## Screening films with (11-20) faces for a wanted ionisation energy

Goal: among 9 films with (11-20) faces, find one with an ionisation energy of 5.8 eV (tolerance 0.1 eV). Each candidate is calculated separately in SIESTA 5.4.2 at the vdW-DF level. Relaxation of the structures was done separately, with PBEsol, before the runs listed here.

Earlier calculations give the band gap of each candidate:

```
candidate	crystal structure	film	band gap (eV)
AlGaAsP(11-20)	–	8 Å, As at the surface	1.22
B2PN(11-20)	R3m	7.2 Å	0.40
AlInO3(11-20)	R3c	7.7 Å	1.87
K4PdPt(11-20)	R-3m	5.4 Å	1.03
AlGaO3(11-20)	R3c	7.3 Å	2.32
GaAlN2(11-20)	P3m1	7.9 Å	2.27
GaAlP2(11-20)	–	8 Å, P at the surface	1.45
AlGaPN(11-20)	–	8 Å, N at the surface	0.22
AlGaSbP(11-20)	–	8 Å, Sb at the surface	0.26
```

Guide for the choice: in earlier results for films with (11-20) faces, band gap and ionisation energy mostly rise together. For K4PdPt(11-20), taken first, the ionisation energy is 2.2 eV. The result is below target. Next comes GaAlN2(11-20), whose band gap is larger at 2.27 eV, and it gives 5.7 eV. That matches. Search done after two runs.